### Finding the number of layers that gives Ge2CO2 (I-4m2) a target band gap

For Ge2CO2 (I-4m2), I searched for the number of layers that brings the band gap to 2.13 eV ± 0.01 eV. All runs used r2SCAN+D3(BJ) in GPAW 26.7.0. The available settings are limited to 1, 2, 3 and 5 layers, and I have no runs at any other value.

I started at 3 layers and obtained 2.08 eV. With the value too low and only one run done, I chose 2 layers as a probe. It gave 2.13 eV. The result lies within the tolerance of the target, so no further runs are needed.